Using HSE06@PBE in GPAW, we calculate the band gap of 14 crystals that contain sulfur one at a time until one reaches 2.38 eV, within 0.10 eV. Before these calculations, the structures were relaxed with r2SCAN, which is not the method used for the values themselves.

The following list gives the known mean atomic mass for all candidates.

```
candidate     structure  mean atomic mass (u)
In2SeS           Pmn2_1                 85.17
ZnGa2S4             I-4                 47.58
MgAlInTe2S2          C2                 69.35
HfSO              P2_13                 75.52
Zn2Cd2TeSeS2         Pm                 78.28
Cs4Au6S5           P31m                124.92
Cd3TeSeS           Imm2                 95.98
Zn2Cd2SeS3         P3m1                 66.34
In2TeS2          I4_1md                 84.27
CdZnS2             Ima2                 60.48
Zn2SeS               Pm                 60.45
Li2S           P6_3/mmc                 15.31
CsCSN              Pnma                 47.75
Zn2TeS             P3m1                 72.60
```

For crystals that contain sulfur, earlier results indicate that the mean atomic mass and the band gap mostly move in opposite directions, with a higher mean atomic mass going with a smaller band gap. We let this guide the search.

The first candidate is Cd3TeSeS, whose band gap comes out at 1.22 eV. The result is too low, so we pick Zn2TeS, which has a lower mean atomic mass of 72.60 u. Its calculation gives 1.21 eV. The result for Zn2TeS does not follow the expected trend and lies further from the target. So the mean atomic mass is not all that counts, and the search goes on. Since the result is below the target, we turn to a crystal with a lower mean atomic mass, namely CsCSN (47.75 u). It gives 5.53 eV. On a straight line through the last two points, the target corresponds to a mean atomic mass of about 65.87 u. We therefore take Zn2Cd2SeS3, whose mean atomic mass of 66.34 u is the closest left, and obtain 2.15 eV. That is too low, so the next candidate should have a lower mean atomic mass: CdZnS2, with 60.48 u, which gives 2.39 eV. We have therefore found the crystal in question and can stop here.